**Choice of biaxial strain in the (110) plane for a target strain normal to the plane in SiO2 (I-4)**

The biaxial strain in the (110) plane at which the strain normal to the plane of SiO2 (I-4) equals −0.137 %, to within 0.030 %, is found by calculations in UPET 0.3.1 with PET-OMAD-S. Only the following settings are available for calculation: -1.5, -0.75, +0.75 and +1.5 %.

At −1.5 %, the first run yields 0.290 %. The last result is too high, and a crystal that is stretched in a plane usually gets thinner across it. Accordingly, −0.75 % is tried next. It yields 0.129 %. A straight line through the last two runs reaches the target at about +0.49 %. The nearest available setting is +0.75 %, which gives −0.152 %. The tolerance is met, so no further run is needed.